## Finding a crystal with a chosen shear modulus among crystals that contain indium

The search looks among 8 crystals that contain indium for one with a shear modulus of 13 GPa, to within 2 GPa. Candidates are calculated one after the other with SevenNet-l3i5+D3(BJ) in SevenNet. Earlier calculations give the formation energy of each candidate, as listed below.

```
candidate         formation energy (eV/atom)
GaIn3Se3S (P3m1)                     -0.5188
Sc3AlIn2N6 (Cm)                      -1.1625
Y2GaInN4 (P-42m)                     -0.8362
GaIn5Sb3As3 (Cm)                     -0.1142
AlIn3P2O10 (P1)                      -2.0580
AlInO3 (Cm)                          -2.2091
GaIn5Sb6 (Cm)                        -0.0399
YGa2InO6 (P-3m1)                     -2.2761
```

In earlier results for crystals that contain indium, formation energy and shear modulus have mostly moved in opposite directions, a higher formation energy going with a lower shear modulus. This helps decide which candidate to try. The calculation for Sc3AlIn2N6, the first candidate, gives 104 GPa. The result is above the target. The next candidate, GaIn5Sb6, has a higher formation energy of -0.0399 eV/atom and gives 12 GPa. This is the crystal the search was looking for, found after two runs.